The lattice parameter c of Sr2HfTiO6 (P4/mmm) is to be brought to 7.912 Å, within 0.010 Å, by adjusting the pressure. Each run is a PET-OMat-S calculation in UPET. Calculations are available at the following settings only: 0, 5, 10 and 15 GPa.

The search begins at 5 GPa, which gives 7.972 Å.

Given that pressure usually shortens the lattice parameters, a value that is too high points towards 10 GPa. The run at that setting gives 7.905 Å. The result meets the target within the tolerance, and the search stops here, after two runs.